## Setting biaxial strain in the (0001) plane so that Li8VO6 (R-3) has the wanted density

Which biaxial strain in the (0001) plane gives Li8VO6 (R-3) a density of 2.586 g/cm³, within 0.007 g/cm³? Each run is a PBE calculation in SIESTA. Runs are limited to -2, -1, 0, +1 and +2 %.

Run 1 at -2 % yields 2.724 g/cm³.

So far the result is too high. Because stretching a crystal usually lowers its density, the search moves to 0 %. The result there is 2.652 g/cm³.

A straight line through the last two runs reaches the target at about +1.8 %. Nearest available setting: +2 %, giving 2.584 g/cm³.

This meets the target within the tolerance, and no further runs are needed.